Among 14 crystals that contain vanadium, we look for one with a shear modulus of 58.0 GPa within 3.0 GPa, calculating the shear modulus with SevenNet-0 in SevenNet 0.13.0 for one candidate at a time. Previous calculations already determine the formation energy for every candidate, which the table summarises.

```
candidate     structure  formation energy (eV/atom)
HfVN2              Pmmm                      −1.314
ZrTiVN3            I4mm                      −1.419
ZrVN2            P4/mmm                      −1.236
Hf2V              P-6m2                       0.241
Ta2VRu3Si3         Amm2                      −0.647
HfVWC2              R3m                      −0.475
Zr3VC4            Pm-3m                      −0.565
ThVB4              Cmmm                      −0.709
TaNb3V2C6          C2/m                      −0.485
Ta2V2Si4AsP3       I4mm                      −0.519
V3Ga3N8             P-6                      −0.457
NbVZn6           P4/mmm                      −0.100
Nb2V3Mo            R-3m                      −0.088
HfVCo2Si2        Pmc2_1                      −0.751
```

Earlier results establish a rule that holds for crystals that contain vanadium: as the formation energy rises, the shear modulus mostly falls. This rule steers the search.

1. We begin with NbVZn6, which gives 32.3 GPa.
2. The result is too low. A lower formation energy points to V3Ga3N8, with −0.457 eV/atom, and the calculation gives 22.7 GPa.
3. For V3Ga3N8, the result departs from the target despite the rule of thumb. The formation energy alone does not determine the outcome. Since the result is too low, the next candidate has a lower formation energy. We choose HfVCo2Si2 (−0.751 eV/atom) and obtain 58.0 GPa.

With this value within the tolerance, the search has found its crystal after three runs.